Among 15 crystals that contain zirconium, we seek one whose formation energy is -0.51 eV/atom, to within 0.10 eV/atom. Each candidate is calculated in turn with PBEsol, using VASP. Earlier calculations provide the mean nearest-neighbour distance for every candidate. These values are collected below.

```
candidate	mean nearest-neighbour distance (Å)
Zr2Nb2CN (P4mm)	2.1985
ZrSiO4 (P321)	1.7573
CaZr2Pb2 (P4/nmm)	3.0210
Zr3Nb2Al3 (P6_3/mcm)	2.7784
ZrGa2PbO6 (R32)	2.0206
Ba3ZrTi2O9 (P4mm)	2.1505
ZrHf2SiO8 (C222)	1.9125
SrCaZr2O6 (Fm-3m)	2.2293
Ba2Sr2ZrHf3O12 (P4mm)	2.2250
ZrSiTe (P4/nmm)	2.7702
KZrTiSnO6 (Cm)	1.9939
Zr3Fe4Sb2 (P-62m)	2.4789
ZrHfGa6 (I4mm)	2.7723
ZrS2 (P4_2/nmc)	2.5381
ZrNi4As2 (P4_2/mnm)	2.3964
```

Earlier results for crystals that contain zirconium show that those with a larger mean nearest-neighbour distance mostly have a higher formation energy as well. This guides the choice of the next candidate.

1. The search starts at ZrNi4As2, whose calculated formation energy is -0.62 eV/atom.
2. The result falls short of the target. We therefore turn to ZrS2, whose mean nearest-neighbour distance is larger at 2.5381 Å, and obtain -1.40 eV/atom.
3. The result for ZrS2 has moved away from the target, contrary to the rule of thumb. Evidently the mean nearest-neighbour distance is not all that determines the outcome. The search continues. As the result is too low, we proceed to ZrHfGa6, whose mean nearest-neighbour distance of 2.7723 Å is larger. The calculation gives -0.50 eV/atom.

This meets the requirement, and the search is complete after three runs.